## Search for a specific band gap among crystals that contain lead

The aim was to find, among 13 crystals that contain lead, a crystal whose band gap is 1.992 eV to within 0.100 eV. Each candidate was calculated separately using PBE in VASP. Earlier calculations provide the formation energy for every candidate, as shown in the following table.

| candidate | formation energy (eV/atom) |
|---|---|
| AgPb4Se4S4 (R3m) | -0.06 |
| Sn3Pb4Te7 (C2/m) | -0.36 |
| SrMgNb2Pb2O9 (P-3m1) | -2.40 |
| Na8MgIn3Pb4 (P-6m2) | -0.12 |
| HfRuPb2O6 (C2/m) | -1.77 |
| ZnPb2Te3 (I4/mmm) | -0.27 |
| Ti2SnPbO6 (R-3) | -2.16 |
| CaHfSnPbO6 (Pmm2) | -2.37 |
| PbSbBrO2 (I4mm) | -1.21 |
| Si3Pb3Sb8 (Pm) | 0.22 |
| Si2Pb (P-6m2) | 0.39 |
| SnPb4Te2Se3 (Cm) | -0.47 |
| MoPbO4 (Cmmm) | -1.54 |

The choice of the next candidate is guided by earlier results for crystals that contain lead, in which a higher formation energy mostly coincided with a smaller band gap.

Starting with MoPbO4, the result is 0.311 eV.

Since the result is below the target, I chose a crystal with a lower formation energy, namely SrMgNb2Pb2O9 (-2.40 eV/atom), which gave 2.780 eV.

Draw a straight line through the last two points. It reaches the target at a formation energy of roughly -2.13 eV/atom. Ti2SnPbO6, at -2.16 eV/atom, is the closest match left. It gives 2.022 eV.

This crystal is therefore the one that was sought.